Mean nearest-neighbour distance of CdSbS2Br (C2/m) as a function of strain along [100] under uniaxial stress

We search for the strain along [100] under uniaxial stress that brings the mean nearest-neighbour distance of CdSbS2Br (C2/m) to 2.6025 Å within 0.0005 Å, using PET-MAD-S 1.6 in UPET. We can run calculations only at -3, -1.5, 0, +1.5 and +3 %.

The search begins at -3 %, which gives 2.6067 Å. The search opens at the extreme end of the range, and the result there is too high. That leaves settings on one side only. We run 0 % next and obtain 2.6022 Å. This lies within the tolerance around the target of 2.6025 Å, so the search stops after two runs. Between the calculated points, the value reaches exactly 2.6025 Å at roughly -0.20 %.